# Locating the biaxial strain in the (001) plane at which Si3N4 (Fd-3m) attains a prescribed volume per atom

This section follows a search for the biaxial strain in the (001) plane that gives Si3N4 (Fd-3m) a volume per atom of 8.12 Å³, within 0.03 Å³, the volume per atom being calculated with PET-OMat-S+D3(BJ) in UPET 0.3.1. It should be kept in mind that the available settings are restricted to -2.4, -1.2, 0, +1.2 and +2.4 %, and no calculation can be performed between or beyond them.

Starting at 0 %, one obtains 8.27 Å³. It is known that stretching a crystal usually gives it more volume. With the current value too high, this fixes the side on which the search must continue, and the run with -1.2 % returned 8.14 Å³. The result falls within the tolerance of the target, and the search is complete after two runs.